Among 13 crystals that contain titanium, the search looks for one with a volume per atom of 17.600 Å³, within 0.500 Å³. Each candidate is calculated separately with LDA in SIESTA. Each candidate's mean atomic mass is available in advance and appears in the table below.

```
candidate    structure  mean atomic mass (u)
TiTaAl2           Cmmm                  70.7
Ti2SeS3           P3m1                  45.1
TiPtSe4           C2/m                  93.1
TiTaSe2S2         C2/m                  75.1
TiVC            P4/nmm                  36.9
TiC            WC type                  29.9
TiNbAl4           Amm2                  41.5
TiNb4CN4          C2/m                  48.8
Hf3TiSe8          Cmmm                 101.3
CaTi2PbO6       P4/mmm                  43.9
TiGaSb            Fdd2                  79.8
ZrTiSe4          P-4m2                  75.8
Ti2W2Te6SeS         Pm                 111.7
```

In crystals that contain titanium, the volume per atom is mostly larger when the mean atomic mass is higher, as earlier results show. The search uses this trend to pick candidates.

First calculated is Hf3TiSe8. Its volume per atom comes out as 21.623 Å³. The result is too high, so the next candidate has a lower mean atomic mass: TiGaSb, with 79.8 u. It gives 17.726 Å³. This crystal meets the target of 17.600 Å³, found after two runs.